For SiGe3O8 (Immm), the biaxial strain in the (001) plane is sought that brings the mean nearest-neighbour distance to 1.8201 Å, within 0.0020 Å, using PBEsol+D3 calculations in SIESTA. Calculations are available only at -3, -2, -1 and 0 %.

A first calculation at 0 % returns 1.8345 Å.

The value so far is too high. Since stretching a crystal usually moves its atoms apart, the next run uses -1 %, which gives 1.8206 Å.

This matches the target within the tolerance. The search ends here, after two runs.